The aim here is to find the biaxial strain in the (001) plane that gives Ge7Sn (Cm) a volume per atom of 24.665 Å³, within 0.050 Å³. I ran the calculations with GFN1-xTB in tblite. The available settings are -2, -1, 0, +1 and +2 %. No runs are possible between or beyond these values.

I started at 0 %, which gave 25.175 Å³. The current value is too high. Stretching a crystal usually gives it more volume, so I chose −1 % as the next setting. It gave 24.912 Å³. Drawing a straight line through the last two results, I expected the target near −1.9 %. The closest setting I could use was −2 %, which gave 24.657 Å³. Since this lies within the tolerance, no further runs were needed. The search took three runs in total.